Which of 12 crystals that contain lead has a band gap of 2.50 eV within 0.20 eV? Candidates calculated in turn with r2SCAN+D3(BJ) using VASP.

Candidates with their formation energy, as calculated before:

| candidate | structure | formation energy (eV/atom) |
|---|---|---|
| Si2PbC3 | P3m1 | 0.47 |
| Mg2SiPbP4 | I-4 | −0.36 |
| Ge2PbC3 | P3m1 | 0.91 |
| PtPb2 | P31m | −0.20 |
| BaPbF4 | P4/nmm | −3.38 |
| SrPbF4 | P4/nmm | −3.34 |
| SrPbCl4 | P4/nmm | −2.00 |
| Ge2SnPb3P6 | P31m | 0.06 |
| CsPbI3 | cubic perovskite | −1.38 |
| GePbBr6 | P312 | −0.88 |
| GeSn2Pb3P6 | P31m | 0.05 |
| CsPbCl3 | cubic perovskite | −1.81 |

Among crystals that contain lead, those with a higher formation energy have mostly had a smaller band gap in earlier results, so the search uses formation energy as a guide.

Run 1, Ge2PbC3: band gap 0.00 eV. Below target, so lower formation energy next: CsPbI3, formation energy −1.38 eV/atom, gives 1.65 eV. This is too low, so the next candidate has a lower formation energy: SrPbCl4, with −2.00 eV/atom. It gives 3.77 eV. Linear estimate: formation energy about −1.63 eV/atom. Closest remaining candidate CsPbCl3 (−1.81 eV/atom): 2.37 eV. This crystal fits. No further candidates checked.